Using Quantum ESPRESSO 7.5 with LDA, candidates among 12 sheets that contain selenium are calculated one by one until one has an electron affinity of 4.69 eV, within 0.04 eV. The crystal structures were relaxed beforehand with PBE+D3(BJ).

The table below gives the band gap of the candidates as found in earlier calculations.

```json
[
  {"candidate": "ZrHfSe4", "form": "2 layers", "band gap (eV)": 0.24},
  {"candidate": "ZrHf3Se4S4", "form": "2 layers", "band gap (eV)": 0.44},
  {"candidate": "WMoSe4", "form": "4 layers", "band gap (eV)": 0.85},
  {"candidate": "ZrSe2", "form": "single layer", "band gap (eV)": 0.31},
  {"candidate": "Zr3HfSe8", "form": "2 layers", "band gap (eV)": 0.22},
  {"candidate": "As2Se3", "form": "2 layers", "band gap (eV)": 0.66},
  {"candidate": "HfSe2", "form": "4 layers", "band gap (eV)": 0.29},
  {"candidate": "SnSe2", "form": "single layer", "band gap (eV)": 0.63},
  {"candidate": "PtSnSe2S2", "form": "2 layers", "band gap (eV)": 0.41},
  {"candidate": "MoSe2", "form": "5 layers", "band gap (eV)": 0.77},
  {"candidate": "Sb2Te2Se", "form": "3 layers", "band gap (eV)": 0.23},
  {"candidate": "In4Te2SeS", "form": "single layer", "band gap (eV)": 1.30}
]
```

Earlier results for sheets that contain selenium show that those with a larger band gap mostly have a smaller electron affinity. This guides the choice.

The first calculation, for ZrHfSe4, gives 5.44 eV. Since the value is too high, a crystal with a larger band gap is chosen next. This is MoSe2, with 0.77 eV, and it gives 4.41 eV. On a linear estimate, the required band gap is about 0.63 eV. The nearest remaining crystal, SnSe2 with 0.63 eV, gives 5.55 eV. A straight line through the last two results puts the target at a band gap of about 0.74 eV. Nearest among those left is As2Se3 (0.66 eV), which gives 4.72 eV. It meets the target of 4.69 eV. This is the crystal sought.